Determination of the biaxial strain in the (0001) plane at which Si4GeC5 (P3m1) attains a specified band gap

The question considered is which biaxial strain in the (0001) plane brings the band gap of Si4GeC5 (P3m1) to 1.42 eV, with a tolerance of 0.01 eV. It is answered by PBE+D3 calculations in CP2K 2026.2. Structural relaxation was carried out separately, with PBEsol, before the properties were computed. The search is restricted to the computed settings, namely -0.5, 0, +0.5 and +1 %.

At 0 %, the initial calculation yields 1.46 eV. The value is higher than required. A second run, at +0.5 %, is needed to see which way it changes, and it gives 1.49 eV.

A linear estimate from the last two results places the target near -0.67 %. The closest setting, -0.5 %, gives 1.42 eV. As the result falls within the tolerance, the search is complete.